Selecting a crystal from crystals of four elements by its band gap

The task is to identify, among 15 crystals of four elements, a crystal whose band gap equals 1.835 eV within 0.070 eV. Calculations are performed with PBE in Quantum ESPRESSO for one candidate at a time. The following table lists the mean atomic mass of each candidate, which is already known.

```
candidate   structure  mean atomic mass (u)
SrSc2SnO6         R32                 39.22
ScTaPd2Si2        R3m                 82.49
CuAuSnBi         P3m1                147.05
Ga3InAs3N        Pmm2                 70.35
GaInAg2S4         I-4                 66.07
Hf2Si2SeS        P4mm                 87.36
Zn5Cd2Te6S        R3m                 96.38
Al6Sb4AsN        P3m1                 61.49
Al2Ga3AsP4        R3m                 46.20
GaCdGeH          P3m1                 63.94
NbV2MoO8           Pm                 34.89
Ba2ZrHfS6      P4/mmm                 73.67
LaPb2PS6         C2/m                 77.66
Sc2GaBN4           Pm                 28.31
Mg8ZnCdO10       C2/m                 26.61
```

Earlier results for crystals of four elements show that those with a higher mean atomic mass mostly have a smaller band gap, and this guides the choice of the next candidate.

As the first candidate we take CuAuSnBi. Its band gap comes out at 0.000 eV. Because the last result is too low, we move to LaPb2PS6, whose mean atomic mass of 77.66 u is lower. The calculation yields 0.000 eV. To raise the value toward the target, a crystal with a lower mean atomic mass is chosen next: Sc2GaBN4, at 28.31 u, which gives 1.812 eV. The crystal therefore matches the target within the tolerance and is the one the search was looking for.